The question is which biaxial strain in the (100) plane brings the mean nearest-neighbour distance of HfTi3O8 (Cm) to 1.8696 Å, within 0.0010 Å. Calculations with PBEsol in the unnamed plane-wave code answer it. The available settings are -2, -1, 0, +1 and +2 %. No others can be run.

The first run, at 0 %, gives 1.8541 Å. So far the result is too low. Since stretching a crystal usually moves its atoms apart, the next setting is +1 %. It gave 1.8625 Å.

Fitting a straight line to the last two points puts the target at about +1.8 %. The run at +2 %, the nearest option, gives 1.8693 Å. This is within the tolerance. The search ends.

For reference, each run from the steps above is listed here in sequence.

\begin{tabular}{lr}
\hline
strain (\%) & mean nearest-neighbour distance (Å) \\
\hline
0 & 1.8541 \\
1 & 1.8625 \\
2 & 1.8693 \\
\hline
\end{tabular}